For Ga3InP4 (R3m), we search for the biaxial strain in the (11-20) plane that gives a minimum direct gap of 0.777 eV, within 0.020 eV, using PBEsol as implemented in VASP. We compute this quantity only at 0, +0.8, +1.6 and +2.4 %.

The first run, at 0 %, gives 1.009 eV.

The search starts at one end of the range, where the value turns out too high. The remaining settings all lie on one side, and the run with +1.6 % returns 0.769 eV.

This result lies within the tolerance, and the search ends.

By interpolation between the runs, the exact target of 0.777 eV corresponds to about +1.547 %.